Finding a crystal with a chosen formation energy among crystals that contain vanadium

Here we search 15 crystals that contain vanadium for a formation energy of -0.38 eV/atom within 0.08 eV/atom. We run PBE calculations in VASP, one candidate after the other.

For each candidate, the volume per atom is known from previous calculations. We list these values first.

| candidate | structure | volume per atom (Å³) |
|---|---|---|
| VCo3Rh3As4 | P-6m2 | 14.1 |
| V2Ru3Sb4 | P6_3/mmc | 18.9 |
| V4Mn2Si5 | Ibam | 13.1 |
| VTl2CS | P-6m2 | 20.5 |
| V2W3N5 | P-6m2 | 9.7 |
| Ti2NbVS8 | Pmmm | 19.5 |
| Li2NbV3O8 | R-3m | 10.7 |
| V5CrAs4 | P4/m | 14.8 |
| YVCoAg | Amm2 | 19.4 |
| VBi2SbO8 | I-4 | 13.7 |
| ScVB4 | Pmmm | 8.8 |
| HfTaVC3 | P3m1 | 10.9 |
| Li2VOsO6 | R3 | 9.8 |
| ZrVBi3Sb | Pnnm | 25.4 |
| VNiP | Pnma | 11.7 |

For crystals that contain vanadium, earlier results give a useful rule: the volume per atom and the formation energy mostly rise together, so a larger volume per atom points to a higher formation energy. We let this guide the search.

For YVCoAg, our first candidate, the calculation gives 0.20 eV/atom. Too high. We therefore choose V5CrAs4, with a smaller volume per atom of 14.8 Å³, and obtain -0.41 eV/atom. This crystal meets the target of -0.38 eV/atom within the tolerance, so it is the one we were looking for. The search took two runs.